Which of 8 crystals of space group P2_1/m that contain tellurium has a formation energy of -0.0887 eV/atom, within 0.0200 eV/atom? The formation energy is calculated with rVV10 in VASP, one candidate at a time.

Before starting, the mean atomic mass of each crystal is available, as follows.

<table>
<tr><th>candidate</th><th>mean atomic mass (u)</th></tr>
<tr><td>WMoTeS3</td><td>83.9</td></tr>
<tr><td>WSnTeS3</td><td>87.7</td></tr>
<tr><td>MoTeO6</td><td>39.9</td></tr>
<tr><td>ReWTeS3</td><td>99.0</td></tr>
<tr><td>NbMoTe4</td><td>116.5</td></tr>
<tr><td>WMoTe4</td><td>131.7</td></tr>
<tr><td>Ge2TeS</td><td>76.2</td></tr>
<tr><td>ZrMoTe4</td><td>116.3</td></tr>
</table>

Earlier results for crystals of space group P2_1/m that contain tellurium show that those with a higher mean atomic mass mostly have a higher formation energy. Used this to choose the next candidate. Run 1: MoTeO6, with a formation energy of -1.3508 eV/atom. The value is too low, so the next pick has a higher mean atomic mass. WMoTe4, with 131.7 u, gives -0.0815 eV/atom. Match found: this is the crystal that was looked for. Search closed.